**Choice of share of Se replaced by S for a target reflectance at 589 nm of Ag4TeSe5 (I4/m)**

Runs with BEEF-vdW in VASP determine at which share of Se replaced by S the reflectance at 589 nm of Ag4TeSe5 (I4/m) comes to 48.03 %, within 0.50 %. Before the calculations, each structure was relaxed with r2SCAN. Results can be obtained for 0, 40, 60, 80 and 100 %, but not for intermediate or other settings.

The first run, at 0 %, gives 56.21 %. With the value of the first run too high at the extreme setting, the search can proceed in one direction only. It continues with 40 %, giving 48.07 %. The result meets the target of 48.03 % within tolerance, so the search stops here, after two runs.